Here the biaxial strain in the (001) plane serves as the setting to be tuned. The goal is a band gap of 10.338 eV for CsMgF3 (cubic perovskite), within 0.010 eV, as calculated with G0W0@PBE in ABINIT. Each crystal structure had first been relaxed using PBEsol. Each calculation must use one of the settings 0, +0.8, +1.6 and +2.4 %. Settings outside this list are not available.

A first calculation is made at 0 %. It yields 10.504 eV.

The first run was made at an extreme setting. Its result was too high. This left only the settings on one side as candidates. The next choice was +0.8 %, which gave 10.421 eV.

The last two runs suggest, by a linear estimate, a setting of about +1.60 %. The closest available one is +1.6 %. It gives 10.339 eV.

The target was 10.338 eV, and this result lies within the tolerance. The search therefore ends.

The table below lists every run described above, in the order in which it was made.

```
strain (%)	band gap (eV)
0	10.504
0.8	10.421
1.6	10.339
```